# On the biaxial strain in the (001) plane required for a given mean nearest-neighbour distance of Ta2O5 (Cmmm)

The task is to find the biaxial strain in the (001) plane at which the mean nearest-neighbour distance of Ta2O5 (Cmmm) reaches 1.978 Å, within 0.001 Å. This is answered by calculations with revPBE in the unnamed code. Calculations can be carried out only at the following settings: 0, +0.75, +1.5 and +2.25 %.

The first run, at 0 %, gives 1.954 Å. It is known that stretching a crystal usually moves its atoms apart. As the value so far is too low, the next setting lies on the side this indicates, and the run at +1.5 % gives 1.972 Å. The straight line through the two most recent results meets the target at roughly +2.00 %. At +2.25 %, the nearest setting available, the result is 1.978 Å. The result agrees with the target of 1.978 Å within the tolerance, so the search is complete after three runs.